ZnSe (wurtzite): setting the elastic constant C13 with the pressure

We want to find the pressure at which ZnSe (wurtzite) has an elastic constant C13 of 37 GPa, give or take 1 GPa. To find it, we run PET-OMAD-S calculations in UPET. The available settings are limited to 0, 1, 2, 3 and 4 GPa.

Starting at 3 GPa, the result is 47 GPa.

Since the value is too high and one run shows no direction, we add a run at 4 GPa. It comes out at 51 GPa.

Since the value moved away from the target, we go the other way to 2 GPa, which gives 44 GPa.

A linear estimate from the last two runs points to about 0.0 GPa. The nearest setting we can use is 0 GPa, and it gives 37 GPa.

The result is close enough to the target, so we are done after four runs.

The table below lists all the runs described above, in the order in which they were made.

| pressure (GPa) | C13 (GPa) |
|---|---|
| 3 | 47 |
| 4 | 51 |
| 2 | 44 |
| 0 | 37 |